Density of Al5Cu4Ag (C2/m) as a function of strain along [010] under uniaxial stress

For Al5Cu4Ag (C2/m), the density depends on the strain along [010] under uniaxial stress. This search finds the strain along [010] under uniaxial stress that gives a density of 5.658 g/cm³, within 0.004 g/cm³. The calculations are done with PBE+D3(BJ) in CP2K. The available settings are limited to 0, +1.2, +2.4 and +3.6 %.

The first run is at +1.2 %. It gives 5.724 g/cm³. The value so far is too high. Since stretching a crystal usually lowers its density, the next setting is taken from the side this points to. That setting is +2.4 %. It gives 5.693 g/cm³. The last two results define a straight line. This line meets the target at about +3.8 %. The next run uses the nearest setting, +3.6 %, and gives 5.659 g/cm³. The result is close enough to the target. The search finishes after three runs.